Dependence of the mean nearest-neighbour distance of V4P2C (P-62m) on strain along [11-20] under uniaxial stress

For V4P2C (P-62m), the strain along [11-20] under uniaxial stress was sought at which the mean nearest-neighbour distance equals 2.119 Å to within 0.001 Å, using VASP with PBE. Calculations are available only at -4.5, -3, -1.5 and 0 %.

The first setting tested was 0 %, giving 2.132 Å. It is known that stretching a crystal usually moves its atoms apart. Because the current value is too high, -3 % was chosen next, and it yielded 2.118 Å. With this result inside the tolerance, the search was concluded after two runs.